# Which of the crystals of space group C2/m has the wanted Young's modulus?

We want to find, among 14 crystals of space group C2/m, a crystal with a Young's modulus of 358 GPa, allowing 10 GPa either way. The Young's modulus is calculated one candidate after another with PBEsol in the unnamed code.

The table below lists, for each candidate, the volume per atom obtained in earlier calculations.

| candidate | volume per atom (Å³) |
|---|---|
| Sc6GaN7 | 10.92 |
| HfCu2Se3 | 20.06 |
| Zn6Se5S | 17.88 |
| Na3Y2ScO6 | 12.97 |
| Li3Ag5O4 | 14.32 |
| Y6ScAlN8 | 13.20 |
| NbAlO4 | 11.75 |
| ZrGeO4 | 12.95 |
| Ce3ZrO8 | 12.52 |
| Co2NiCuSn4 | 16.92 |
| GeSn2Se4 | 25.33 |
| MgNb2O6 | 12.32 |
| SrCa4O5 | 14.20 |
| Ca6Ge2SO | 23.74 |

Earlier results for crystals of space group C2/m show that volume per atom and Young's modulus mostly move in opposite directions, so that a larger volume per atom tends to go with a smaller value of Young's modulus. We use this to guide the choice among the candidates.

1. Beginning with NbAlO4, we find 205 GPa.
2. We are below the target and therefore move to a smaller volume per atom. For Sc6GaN7, at 10.92 Å³, we find 360 GPa.

We have therefore found the crystal we were looking for, after two runs in total.